Targeting a specified uniaxial stress in SiO2 (C222_1) through control of strain along [100] under uniaxial stress

The question addressed is which strain along [100] under uniaxial stress brings the uniaxial stress of SiO2 (C222_1) to −0.94 GPa, within 0.10 GPa. Answers are obtained from PBEsol calculations carried out in VASP 6.6.1. Calculations are available only at the following settings: -2, -1, +1 and +2 %.

The initial setting is +1 %. This gives 0.49 GPa. The result up to this point is too high. Given that more stretching needs more tensile stress, the setting −1 % is examined next. It gives −0.55 GPa.

A linear estimate from the last two runs places the target near −1.7 %. The closest setting available is −2 %, which yields −0.98 GPa. With this result inside the tolerance, the search is complete after three runs.